Target: a minimum direct gap of 4.24 eV ± 0.02 eV for MgSiO3 (R-3). The setting varied is thickness of a film with (0001) faces, and each run is a PBE calculation in VASP. The available settings are limited to 4.6, 9.1, 13.7 and 18.3 Å.

A first calculation at 13.7 Å returns 4.19 eV. The result is under the target, but one run alone gives no direction. At 4.6 Å, the value is 3.37 eV. Reversing direction, the next calculation is at 18.3 Å. It gives 4.24 eV. As this is close enough to the target of 4.24 eV, no further runs were needed.